# Finding the biaxial strain in the (11-20) plane that gives GaN (wurtzite) the wanted minimum direct gap

At what biaxial strain in the (11-20) plane does the minimum direct gap of GaN (wurtzite) come to 1.67 eV (within 0.03 eV)? To find out, we ran SCAN calculations in VASP 6.6.1. The available settings are -1.5, 0, +1.5 and +3 %, and no others can be run.

We start at 0 % and get 2.23 eV. That is too high, and from one run we cannot tell which way to go, so the second run is at +3 %. It gives 1.67 eV. This falls inside the tolerance, so the search is finished.